Our aim is a Young's modulus of 72.0 GPa for Sc4S3O3 (R32), within 1.0 GPa. The setting to vary is the share of S replaced by Se, and each run is a SevenNet-l3i5 calculation in SevenNet. Runs can be done at 0, 33.3, 66.7 and 100 %, but not at any setting in between or beyond.

The first run, at 66.7 %, gives 75.5 GPa. That is too high, and one run does not show which way to go, so a second run is made at 0 %. It gives 99.0 GPa.

The direction was wrong. Going to the other side, at 100 %, gives 71.5 GPa. That meets the target of 72.0 GPa. The search is complete after three runs.